To find a crystal with a density of 2.7 g/cm³ within 0.2 g/cm³ among 8 crystals that contain chlorine, candidates are calculated one after another with PET-OMAD-S in UPET.

The search can draw on the mean atomic mass, which is known for every candidate:

| candidate | structure | mean atomic mass (u) |
|---|---|---|
| MgCl2 | rutile | 31.7 |
| Cs2BrCl | P4/mmm | 95.3 |
| SrCl2 | fluorite | 52.8 |
| Cs2InAgBr3Cl3 | Cmmm | 83.5 |
| Na2BrCl | Amm2 | 40.3 |
| BiSeCl | Pnma | 107.8 |
| KLaAsCl | R3m | 72.1 |
| AuCl | I4_1/amd | 116.2 |

Earlier results for crystals that contain chlorine show that those with a higher mean atomic mass mostly have a higher density, and this guides the choice of candidates. Calculation starts with KLaAsCl, whose density comes out at 3.9 g/cm³. This is too high, so a crystal with a lower mean atomic mass is next: Na2BrCl, with 40.3 u. It gives 2.6 g/cm³. The target of 2.7 g/cm³ is met by Na2BrCl, at 2.6 g/cm³, after two runs.